A formation energy of -0.483 eV/atom, to within 0.010 eV/atom, is the aim of a search among 8 crystals that contain cadmium. Candidates are calculated one at a time with vdW-DF3-opt1 in Quantum ESPRESSO 7.5. The candidates are listed below together with their mean nearest-neighbour distance, taken from earlier calculations.

| candidate | structure | mean nearest-neighbour distance (Å) |
|---|---|---|
| CdSn4Se5 | I4/m | 2.884 |
| CdSe | P3_221 | 2.628 |
| CdSn4S5 | I4 | 2.758 |
| Cd2TeSe | P4/nmm | 2.815 |
| ZnInCdCuS4 | I-4 | 2.350 |
| CdSn4Te5 | I4 | 3.086 |
| InCd2CuS4 | I-42m | 2.378 |
| ZrCdN2 | P3m1 | 2.185 |

The choice is guided by earlier results for crystals that contain cadmium, in which those with a larger mean nearest-neighbour distance mostly have a higher formation energy. CdSn4S5 is calculated first and yields -0.587 eV/atom. Too low a value is obtained, so the search moves to a larger mean nearest-neighbour distance. For CdSn4Se5, with 2.884 Å, the result is -0.487 eV/atom. The crystal sought is thus found after two runs.